Finding a crystal with a set longitudinal speed of sound among crystals of space group R3m

The task was to find, among 15 crystals of space group R3m, one whose longitudinal speed of sound was 4.543 km/s within 0.100 km/s. Candidates were calculated one at a time with MACE-MPA-0 in MACE.

Values of mean nearest-neighbour distance for all candidates were already available from earlier calculations:

```
candidate   mean nearest-neighbour distance (Å)
Cd2Pb3SeS4                                 2.87
Hf2NbCr2N5                                 2.16
In4BiSbP2                                  2.66
InBSbAs                                    2.27
YSc2Ga2N5                                  2.22
Cu4PbP10                                   2.25
Ta2Co9Mo                                   2.49
Y2Sc2AlN5                                  2.28
AlGaSbAs                                   2.54
Al2Ga3SbP4                                 2.40
Zn5Te4S                                    2.59
AlInAs2                                    2.52
YInSeO                                     2.57
ZnSiSb2                                    2.61
TiCoSi2Ge2                                 2.40
```

In earlier results for crystals of space group R3m, the longitudinal speed of sound was mostly lower when the mean nearest-neighbour distance was larger. The candidates were chosen with this in mind.

First, Hf2NbCr2N5 was calculated and gave 6.240 km/s.

Since the result was too high, we chose Al2Ga3SbP4, with a larger mean nearest-neighbour distance of 2.40 Å. It gave 5.723 km/s.

Too high: the next choice was YInSeO, whose mean nearest-neighbour distance was larger at 2.57 Å. The result was 3.977 km/s.

A linear estimate from the last two results gave a mean nearest-neighbour distance of about 2.51 Å. The closest remaining candidate was AlInAs2 (2.52 Å), which gave 4.564 km/s.

This was the crystal the search had been looking for, found after four runs.